Out of 14 crystals of four elements, which one has an effective hole mass of 0.33 mₑ, within 0.07 mₑ? We calculate effective hole mass one candidate at a time with WC in SIESTA 5.4.2.

Earlier calculations give us the band gap for each candidate, listed here:

```
candidate           band gap (eV)
MgZnCdSe3 (P3m1)            1.140
HfTiPb2O6 (P4/mmm)          1.654
ZrHfGe2O8 (Pm)              2.995
SnPbSeS (R3m)               0.388
Al2Ga3InN6 (P31m)           2.083
SrTi2PbO6 (P4mm)            1.848
Cd7Te5SeS (Cm)              0.525
ScInGe2O7 (C2)              2.649
Zn3Be2Se2S3 (R3m)           2.156
MgZnTeSe (Pmm2)             1.307
ZnPbSeS (P3m1)              0.720
Na2YTe2F (Cmmm)             0.812
AlGa2As2P (P3m1)            0.967
HfPbO2F2 (R3m)              3.285
```

In crystals of four elements, the trend from earlier results is that the effective hole mass is mostly larger where the band gap is larger. We'll let that guide the choice.

1. First up is AlGa2As2P: 0.14 mₑ.
2. Since the result is below the target, we pick MgZnCdSe3 with its larger band gap of 1.140 eV. That gives 0.29 mₑ.

So this is the crystal we were looking for.